**Which of the crystals that contain fluorine has the Fermi velocity we want**

Take 11 crystals that contain fluorine. We're looking for a Fermi velocity of 4.40 ×10⁵ m/s, to within 0.10 ×10⁵ m/s. We compute one candidate at a time, with PBEsol in VASP 6.6.1. We already know the volume per atom of each candidate from earlier calculations. Here they are.

```
candidate  structure  volume per atom (Å³)
NbSeF2        P4/mmm                  20.2
Co2PF           R-3m                  10.1
Cd2PF           R-3m                  17.6
NbSF2         P4/mmm                  19.2
TaSF2         P4/mmm                  19.1
CoF3       ReO3 type                  13.1
SnPbPF          Amm2                  22.3
NbTeF2        P4/mmm                  22.0
Ni2PF           P3m1                  11.8
VTeF2         P4/mmm                  19.1
NbOF2         P4/mmm                  15.8
```

In crystals that contain fluorine, earlier results link the two. A larger volume per atom mostly means a higher Fermi velocity. We let that steer the choice. The first run is TaSF2, and it gives 5.20 ×10⁵ m/s. Too high. So next we want a smaller volume per atom. That's Cd2PF, at 17.6 Å³. It gives 4.68 ×10⁵ m/s. Draw a straight line through the last two results. Target at a volume per atom of about 16.8 Å³. So we take NbOF2, whose volume per atom is 15.8 Å³. That gives 4.41 ×10⁵ m/s. That does it. The value for NbOF2 is 4.41 ×10⁵ m/s, within range of 4.40 ×10⁵ m/s.